This search targets a volume per atom of 26.1 Å³, within 0.1 Å³, for Ce2CdPt2Pb (Cm). The variable is the biaxial strain in the (001) plane, and MACE-MPA-0 calculations in MACE 0.3.16 supply each value. Runs are available at 0, +1.5, +3 and +4.5 % and at no other settings.

A first run at 0 % returns 24.7 Å³. The search now has a value that is too low. Because stretching a crystal usually gives it more volume, it turns to +1.5 %, and this run produces 25.2 Å³.

A linear estimate places the target at about +4.2 %. Taking the nearest available setting, +4.5 %, we obtain 26.1 Å³. The value now falls within the tolerance, which ends the search after three runs.